We want to find the pressure at which ZnTe (wurtzite) has a volume per atom of 26.836 Å³, to within 0.100 Å³. The calculations are done with bond-order in LAMMPS. The runs can only be carried out at the following settings: 0, 1.5, 3 and 6 GPa.

Run 1 is made at 3 GPa. Result: 26.224 Å³. Known from physics: pressure lowers the volume per atom. With the current value too low, the search moves to 0 GPa and obtains 27.410 Å³.

A straight line through the last two runs reaches the target at about 1.5 GPa. The nearest available setting is 1.5 GPa, which gives 26.772 Å³. The result is within the tolerance, which completes the search. In total we made three runs.

All of the runs discussed so far are gathered below, in the order in which they were made.

| pressure (GPa) | volume per atom (Å³) |
|---|---|
| 3 | 26.224 |
| 0 | 27.410 |
| 1.5 | 26.772 |